# Density of BaTiO3 (R3m) as a function of biaxial strain in the (11-20) plane

Target: a density of 5.63 g/cm³ for BaTiO3 (R3m), within 0.01 g/cm³. Variable: biaxial strain in the (11-20) plane. Method: BEEF-vdW in VASP. The calculations can be done at -1.6, -0.8, 0, +0.8 and +1.6 % and at no other setting.

The search begins at −1.6 %, with a result of 5.85 g/cm³. Because stretching a crystal usually lowers its density and the current value is too high, the next setting to try is 0 %. This yields 5.70 g/cm³. By a linear estimate the target lies near +0.75 %. The nearest setting available is +0.8 %. Result: 5.63 g/cm³. This lies within the tolerance. The search ends.